This search looks among 10 crystals that contain magnesium for one whose band gap is 0.7 eV within 0.1 eV, calculating candidates one by one with PBE in Quantum ESPRESSO 7.5. The mean nearest-neighbour distance of each candidate is known from earlier calculations and is listed in the following table.

| candidate | structure | mean nearest-neighbour distance (Å) |
|---|---|---|
| MgCd2MoO6 | I4/m | 2.02 |
| MgMnSe2 | P-4m2 | 2.55 |
| MgCdSeS | Pmm2 | 2.54 |
| MgSiO3 | Pnma | 1.85 |
| MgFeO2 | P4/mmm | 2.01 |
| Mg2ZrHfSi2 | P-3m1 | 2.73 |
| MgGeN2 | Pna2_1 | 1.93 |
| MgNi3C | Pm-3m | 2.07 |
| Mg2PBr | P-6m2 | 2.67 |
| MgAlRh2 | Heusler | 2.64 |

Among crystals that contain magnesium, a larger mean nearest-neighbour distance has mostly gone with a smaller band gap in earlier results, which helped direct the search.

The first calculation, for MgMnSe2, yields 2.1 eV. The result is above the target, so Mg2ZrHfSi2, with a larger mean nearest-neighbour distance of 2.73 Å, is calculated next and gives 0.0 eV. A linear estimate from the last two results places the target near a mean nearest-neighbour distance of 2.67 Å, so we take Mg2PBr, the closest remaining candidate at 2.67 Å, which yields 0.8 eV. Since this result lies within the tolerance, the crystal is the one sought, and no further candidates were needed.